Target: a change in volume per atom of -0.76 %, within 0.04 %. Candidates: 8 bismuth-doped crystals. Method: HSE06 in the unnamed code, one candidate per run.

Earlier calculations give the distance to the site's neighbours of each candidate:

```
candidate	crystal structure	defect	mean distance to neighbours (Å)
AuSbTe	C2/c	Bi-doped, cell of 36 atoms	3.197
Cu3SbS4	I-42m	Bi-doped, cell of 32 atoms	2.511
Ga4CdSb4Se	R3m	Bi-doped, cell of 40 atoms	2.767
AlAgTe2	I-42d	Bi-doped, cell of 32 atoms	2.811
Hf2CN4	P-3m1	Bi-doped, cell of 28 atoms	2.205
BaZrO3	I4/mcm	Bi-doped, cell of 40 atoms	2.190
TaAs	I4_1md	Bi-doped, cell of 36 atoms	2.741
HfC	rock salt	Bi-doped, cell of 32 atoms	2.408
```

Among bismuth-doped crystals, those with a larger distance to the site's neighbours mostly have a smaller change in volume per atom, according to earlier results. The search uses this trend.

The first candidate is Bi-doped Cu3SbS4. Its change in volume per atom comes out at 0.93 %.

This is too high, so a crystal with a larger distance to the site's neighbours is next: Bi-doped AuSbTe, with 3.197 Å. It gives -0.79 %.

This is the crystal sought. In total, two runs were made.